## Screening films that contain molybdenum for a given minimum direct gap

Among 8 films that contain molybdenum, we look for one with a minimum direct gap of 1.63 eV, within 0.09 eV. Each candidate is calculated in turn with PBEsol in Quantum ESPRESSO. Earlier calculations give the mean nearest-neighbour distance of each candidate:

| candidate | crystal structure | film | mean nearest-neighbour distance (Å) |
|---|---|---|---|
| KMo3Te3(0001) | P6_3/m | 9.1 Å | 2.78 |
| MoPbO4(001) | I4_1/a | 12.0 Å | 1.89 |
| HfMoO5(100) | Pmn2_1 | 7.7 Å | 1.86 |
| SrMoSnO6(11-20) | P312 | 10.7 Å | 1.95 |
| Ca3Mo3Se4O8(001) | – | 8 Å, Se at the surface | 1.99 |
| TlMo3Te3(0001) | P6_3/m | 9.1 Å | 2.76 |
| CaMoO4(001) | – | 8 Å, O at the surface | 1.87 |
| Ca3Mo3S4O8(001) | – | 8 Å, S at the surface | 1.97 |

Earlier results for films that contain molybdenum show that those with a larger mean nearest-neighbour distance mostly have a smaller minimum direct gap. This guides the choice among the candidates.

We begin with TlMo3Te3(0001). Its minimum direct gap comes out as 0.18 eV. Too low. The next candidate should have a smaller mean nearest-neighbour distance, so we take Ca3Mo3Se4O8(001) (1.99 Å). Its result is 0.97 eV. To raise the result, we choose HfMoO5(100), whose mean nearest-neighbour distance of 1.86 Å is smaller. The calculation gives 2.36 eV. A straight line through the last two results puts the target at a mean nearest-neighbour distance of about 1.93 Å. Of the remaining candidates, SrMoSnO6(11-20) comes nearest, with 1.95 Å, and it gives 1.59 eV. That settles the search: this crystal is the one wanted.